The task is to find, among 10 crystals that contain platinum, one whose density is 18.98 g/cm³, within 0.40 g/cm³. Candidates are calculated one after another with LDA in GPAW. The table below gives the known mean atomic mass of every candidate.

| candidate | structure | mean atomic mass (u) |
|---|---|---|
| FePd3Pt4 | P-4m2 | 144.43 |
| LuNiPtSi2 | I4mm | 96.98 |
| FePt3 | Cu3Au type | 160.27 |
| Al4NiPt3 | Im-3m | 93.98 |
| Al8Ni6CuPt | Pmmm | 51.66 |
| LaNiPtSi2 | I4mm | 89.77 |
| Pt8Si5Ge3 | Pm | 119.93 |
| PtSnO4 | P2/m | 62.96 |
| ZnPt | CsCl type | 130.23 |
| ZrPtSe4 | P-3m1 | 100.36 |

The choice is guided by earlier results for crystals that contain platinum, where a higher mean atomic mass mostly went along with a higher density.

Candidate one: Pt8Si5Ge3. Result: 13.17 g/cm³. That's too low, so next is a crystal with a higher mean atomic mass: FePt3, at 160.27 u. It gives 19.06 g/cm³. This crystal meets the target, and the search ends after two runs.